Goal: find the share of Sr replaced by Ca at which SrTe (rock salt) has a mean nearest-neighbour distance of 3.2652 Å, within 0.0080 Å. We use PET-OMAD-S calculations in UPET 0.3.1. Values are available at 0, 25, 50, 75 and 100 %. Other settings have no entries.

The search begins at 50 %, with a result of 3.2307 Å. Too low. A single run gives no direction, so we try 75 %. The result is 3.1891 Å. By a straight line through the last two points, the target lies at about 29 %. Nearest setting: 25 %. Result: 3.2657 Å. This matches the target of 3.2652 Å within the tolerance. The search stops after three runs.